Search for the biaxial strain in the (100) plane that brings the volume per atom of CsSrCl3 (Cmcm) to 34.6 Å³, within 0.1 Å³. The values are calculated with SevenNet-l3i5+D3(BJ) in SevenNet. The calculations can be done at -0.75, 0, +0.75 and +1.5 % and at no other setting.

A first calculation at -0.75 % yields 33.6 Å³. Because stretching a crystal usually gives it more volume and the current value is too low, the next setting to try is 0 %. This yields 33.9 Å³.

By a linear estimate the target lies near +1.75 %. The nearest setting available is +1.5 %. Result: 34.7 Å³. The tolerance is met. The search stops here.